Problem: at which strain along [11-20] under uniaxial stress does the volume per atom of ZnCdTe2 (P3m1) reach 32.70 Å³, within 0.02 Å³? We answer this with calculations using PET-OMat-S in UPET 0.3.1. The allowed settings are -2.25, -1.5, -0.75 and 0 %, and no others.

Step 1: run at −0.75 %. The value is 32.81 Å³. We have a value that is too high. It is known that stretching a crystal usually gives it more volume. That points the search toward −1.5 %. With −1.5 % we obtain 32.71 Å³. The tolerance is met. The search took two runs.